## Selecting among crystals of space group Pmmm by their Debye temperature

We searched 11 crystals of space group Pmmm for a Debye temperature of 268.19 K (within 10.00 K). The Debye temperature of each candidate was computed in turn with MACE-MPA-0 in MACE 0.3.16.

For guidance we list the known mean atomic mass of each candidate:

| candidate | mean atomic mass (u) |
|---|---|
| Na3InO2 | 36 |
| FeCu2Mo | 70 |
| SiGe2SnO8 | 35 |
| Mn5Fe3Co4 | 56 |
| Nb3Al5 | 52 |
| CoCu2Pt | 95 |
| HfTi2CrN4 | 48 |
| MnFeNiPt | 91 |
| Hf2GaPt | 155 |
| Fe2CoPd | 69 |
| Hf2SiGeO8 | 49 |

Earlier work on crystals of space group Pmmm shows that their mean atomic mass and Debye temperature mostly move in opposite directions: a higher mean atomic mass tends to mean a lower Debye temperature. This informs our choice.

The search starts with HfTi2CrN4, which gives 551.02 K. The value lies above the target, so we move to MnFeNiPt, whose higher mean atomic mass of 91 u should help. It gives 392.47 K. To bring the result down, we pick a crystal with a higher mean atomic mass, namely CoCu2Pt (95 u), and obtain 315.70 K. Being above the target, this calls for a candidate with a higher mean atomic mass. Hf2GaPt, at 155 u, gives 231.44 K. Our results, together with the rule that guided the search, narrow the mean atomic mass of the wanted crystal to a window from 95 u to 155 u. No untried candidate lies in that window, so the search ends here after four runs. The closest result was 231.44 K for Hf2GaPt.